**Screening films that contain arsenic for a target electron affinity**

Among 12 films that contain arsenic, we want one with an electron affinity of 4.355 eV, accepting a deviation of up to 0.050 eV. The candidates are run one by one with HSE06 in VASP 6.6.1. Before these calculations, the structures had already been relaxed with r2SCAN.

We start from the band gap of each candidate, which earlier calculations provide:

```
candidate          crystal structure                     film  band gap (eV)
In2CuAsSe2(100)                I-4m2                    8.4 Å          0.812
GaIn3Sb2As2(010)                  Cm                    8.8 Å          1.375
Ga2BAs3(11-20)                  P3m1                    5.8 Å          0.703
GaAlAs2(11-20)                   R3m                    4.0 Å          2.480
AlTlAsP(11-20)                  P3m1                    8.2 Å          1.556
BaAgAs(11-20)               P6_3/mmc                    9.1 Å          0.971
Al5SbAs2P2(010)                 Imm2                    6.0 Å          0.392
In5AsP3N(010)                   Imm2                    6.1 Å          0.697
PtSbAs(001)                    P2_13                    6.2 Å          0.634
AlAs(110)                          –  14 Å, As at the surface          1.542
KSnAs(10-10)                  P6_3mc                    3.6 Å          1.137
AlGa2Sb2As(11-20)               P3m1                    8.5 Å          1.432
```

For films that contain arsenic, previous results suggest that the band gap and the electron affinity tend to move in opposite directions: a larger band gap mostly means a smaller electron affinity. The search makes use of this. A first run for KSnAs(10-10) yields 3.443 eV. The target lies higher, so we went to a crystal with a smaller band gap: Al5SbAs2P2(010), at 0.392 eV, which gives 4.877 eV. The last two results define a straight line that reaches the target at a band gap of about 0.663 eV. Among those left, PtSbAs(001) is closest (0.634 eV), and its result is 4.515 eV. Drawing a straight line through the last two results, we expect the target at a band gap of roughly 0.741 eV. Ga2BAs3(11-20), with 0.703 eV, is the nearest remaining candidate and gives 4.765 eV. The result for Ga2BAs3(11-20) moved away from the target, against the rule of thumb, so the band gap is not all that counts. Since the value is too high, we picked BaAgAs(11-20), which has a larger band gap of 0.971 eV. The result is 2.664 eV. A straight line through the last two results puts the target at a band gap of about 0.755 eV. Of the remaining candidates, In2CuAsSe2(100) (0.812 eV) comes nearest, and it gives 4.376 eV. This crystal is the one we were looking for, so the search stops here.